### Target electron affinity of MgO (rock salt): search over thickness of a film with (001) faces

Calculations with PBE in GPAW 26.7.0 were used to determine the thickness of a film with (001) faces at which the electron affinity of MgO (rock salt) reaches 1.47 eV, within 0.01 eV. The geometries were taken from an earlier relaxation with LDA. No settings other than 6.2, 8.3, 10.4 and 12.5 Å were considered in the calculations.

The value obtained in the first run, at 10.4 Å, is 1.43 eV. As the value is too low and a single run gives no direction, a further run at 12.5 Å is required. It gives 1.40 eV.

The last step went the wrong way, so 8.3 Å, on the other side, is taken next. It gives 1.47 eV. This value lies within the tolerance, so the search was concluded after three runs.